**The Fermi velocity of crystals that contain zirconium and the choice of a candidate**

One at a time, candidates from 9 crystals that contain zirconium are calculated with WC in Quantum ESPRESSO until one shows a Fermi velocity of 7.39 ×10⁵ m/s, within 0.20 ×10⁵ m/s. The geometries come from an earlier relaxation with r2SCAN.

The mean atomic mass of each candidate is already known and is listed below.

| candidate | structure | mean atomic mass (u) |
|---|---|---|
| ZrHf | WC type | 134.86 |
| ZrTiN2 | P4/mmm | 41.78 |
| BaZrN2 | R-3m | 64.14 |
| ZrTiN2 | R-3m | 41.78 |
| ZrWC2 | Pmm2 | 74.77 |
| ZrMoCN | R3m | 53.30 |
| MgZr | R-3m | 57.76 |
| ZrS | NiAs type | 61.64 |
| ZrTiSi2 | Pmmm | 48.82 |

For crystals that contain zirconium, previous results indicate that the Fermi velocity is mostly lower where the mean atomic mass is higher. The search uses this to select candidates. The search starts with MgZr, which gives 4.25 ×10⁵ m/s. Since the value is too low, ZrTiN2 (P4/mmm) is chosen next for its lower mean atomic mass of 41.78 u. It yields 7.34 ×10⁵ m/s. The value matches 7.39 ×10⁵ m/s within the tolerance, so this is the crystal sought.